### Finding a target Young's modulus among crystals of space group C2/m that contain sulfur

The goal is a Young's modulus of 66.36 GPa, within 1.00 GPa. The candidates are 11 crystals of space group C2/m that contain sulfur. We calculate them one after the other with PET-OMat-S, using UPET. We already know the volume per atom of every candidate from earlier calculations:

```
candidate,volume per atom (Å³)
CdPbS2,23.99
MnSnS2,20.91
MnGeS2,18.63
CsLiAu2S2,32.62
TiMo2SnS8,21.08
Sr3Nb2S7,24.05
MnPbS2,21.86
Ca4NbSbS8,24.76
Ge6Te2Se3S,24.05
HfPt2SnS8,22.19
RbKDy2S4,26.97
```

Earlier results for crystals of space group C2/m that contain sulfur show a pattern. Those with a larger volume per atom mostly have a lower Young's modulus. This guides our choice.

First we calculate Ge6Te2Se3S. Its Young's modulus is 57.57 GPa. The result is too low, so we go to a smaller volume per atom. The next candidate is HfPt2SnS8 (volume per atom 22.19 Å³). We get 66.33 GPa. So this crystal is the one we wanted. We stop.